Which biaxial strain in the (0001) plane gives Mg2GeO4 (P-3m1) the mean nearest-neighbour distance we want?

Using PBE in CP2K, I look for the biaxial strain in the (0001) plane at which the mean nearest-neighbour distance of Mg2GeO4 (P-3m1) equals 1.883 Å, within 0.001 Å. Keep in mind that the calculations cover just -1, -0.5, 0, +0.5 and +1 %. Values in between were not computed.

My first run, at -0.5 %, gives 1.878 Å. With the value too low, I look at what we know: stretching a crystal usually moves its atoms apart. This points me to +0.5 %, and that run gives 1.883 Å. Close enough: the search finishes here, after two runs in total.